This section searches 12 crystals of three elements for a minimum direct gap of 3.8 eV, with a tolerance of 0.1 eV. Each candidate is calculated in turn with r2SCANh using the unnamed code. The crystal structures used in these calculations had previously been relaxed with PBEsol. Each candidate's mean atomic mass is known in advance and appears in the following table.

\begin{tabular}{lr}
\hline
candidate & mean atomic mass (u) \\
\hline
GaInO3 (R3c) & 47 \\
ScBiO3 (R-3c) & 60 \\
ScGaO3 (R3) & 33 \\
SnSiO4 (Cmmm) & 35 \\
MgZn3O4 (P3m1) & 36 \\
ScInO3 (R-3c) & 42 \\
InCuO2 (R-3m) & 53 \\
MgCdTe2 (R3m) & 98 \\
In5Sb2P3 (I-4m2) & 91 \\
Hf2Pb3S7 (I4/mmm) & 100 \\
VTlO3 (Pbcm) & 61 \\
HfSiO4 (Cmmm) & 45 \\
\hline
\end{tabular}

For crystals of three elements, earlier results indicate that the mean atomic mass and the minimum direct gap mostly move in opposite directions: a higher mean atomic mass tends to accompany a smaller value of minimum direct gap. The choice of candidates follows this.

The calculation for In5Sb2P3, taken first, yields 0.7 eV. To raise the value, the next candidate is ScGaO3, with a lower mean atomic mass of 33 u. Its result is 5.6 eV. A straight line through the last two results places the target at a mean atomic mass of about 54 u. Of the remaining candidates, InCuO2 comes closest with 53 u, and it gives 2.2 eV. From a linear estimate, the target corresponds to a mean atomic mass of about 44 u. The search continues with HfSiO4, whose mean atomic mass of 45 u is nearest, and obtains 3.3 eV. A straight line through the previous two results reaches the target at a mean atomic mass of about 41 u. Calculating ScInO3, the closest remaining candidate at 42 u, gives 3.3 eV. This result is too low, so the next candidate has a lower mean atomic mass: SnSiO4, with 35 u. It gives 3.8 eV. This is the crystal that was looked for, and the search ends.